This part records a search among 11 crystals that contain tellurium for a maximum zone-centre phonon frequency without LO shift of 626 cm⁻¹, within 20 cm⁻¹. Each candidate was calculated on its own with PET-OMat-S in UPET 0.3.1. Here are the candidates with their mean atomic mass, which I had before the search.

```
candidate     structure  mean atomic mass (u)
Cd4TeSeS2          P3m1                  90.0
CdSiTeC             R3m                  70.0
Cd7Te5Se2           R3m                 113.1
W2TeS6O3           Cmmm                  61.3
GeBi2Te2Se2       I-4m2                 129.1
Mg3Zn2Cd3Te8         Pm                  97.6
Sc2GeTe2S2        I-4m2                  68.8
MnCoTe2S2            Pm                  72.2
Mg2Zn2HgTe5         R3m                 101.8
NbVTe5             Amm2                 111.7
Zn5Te2S3            R3m                  67.8
```

In my earlier results for crystals that contain tellurium, those with a higher mean atomic mass mostly have a lower maximum zone-centre phonon frequency without LO shift. I used this to guide the choice, but only within crystals that contain tellurium.

1. I started with GeBi2Te2Se2, whose maximum zone-centre phonon frequency without LO shift came out as 140 cm⁻¹.
2. To bring the value up, I turned to a crystal with a lower mean atomic mass. That was MnCoTe2S2, at 72.2 u, which gave 338 cm⁻¹.
3. That is too low, so I moved to a crystal with a lower mean atomic mass: W2TeS6O3, at 61.3 u. It gave 616 cm⁻¹.

This crystal is the one I was looking for, so the search ends here.